At which strain along [0001] under uniaxial stress does the mean nearest-neighbour distance of Si2GeN4 (R3m) reach 1.873 Å, within 0.001 Å? We answered this with calculations using PBE in the unnamed code. Calculations are available only at -3, -1.5, 0, +1.5 and +3 %, so the answer is limited to these settings.

Starting at +1.5 %, we obtain 1.867 Å.

The value so far is too low, and since stretching a crystal usually moves its atoms apart, the next run moved to +3 %, which gave 1.873 Å. With this the target of 1.873 Å is met within the tolerance, and the search is complete.